We seek a crystal with a band gap of 3.4 eV, within 0.1 eV, among 9 crystals of space group Cm. Each candidate is calculated in turn with PBE+D3(BJ), using CP2K 2026.2. The geometries used here come from an earlier relaxation with PBE. The mean atomic mass is already known for every candidate. The table below lists it.

<table>
<tr><th>candidate</th><th>mean atomic mass (u)</th></tr>
<tr><td>Al2SiGeO7</td><td>24</td></tr>
<tr><td>Al8GaInP10</td><td>36</td></tr>
<tr><td>Ga5AsP2N2</td><td>51</td></tr>
<tr><td>Ga3AlAs4</td><td>67</td></tr>
<tr><td>Al8GaInAs10</td><td>57</td></tr>
<tr><td>Al2Ga2InAs5</td><td>68</td></tr>
<tr><td>AlGaSbP</td><td>62</td></tr>
<tr><td>Al8GaInSb10</td><td>81</td></tr>
<tr><td>Al5BP6</td><td>28</td></tr>
</table>

For crystals of space group Cm, the band gap has mostly decreased as the mean atomic mass increased in earlier results. The choice of the next candidate follows this pattern. The search starts with Al5BP6, which gives 1.1 eV. Too low a value calls for a lower mean atomic mass. The candidate Al2SiGeO7, with 24 u, is calculated next and gives 3.4 eV. It meets the target of 3.4 eV within the tolerance. The search ends after two runs.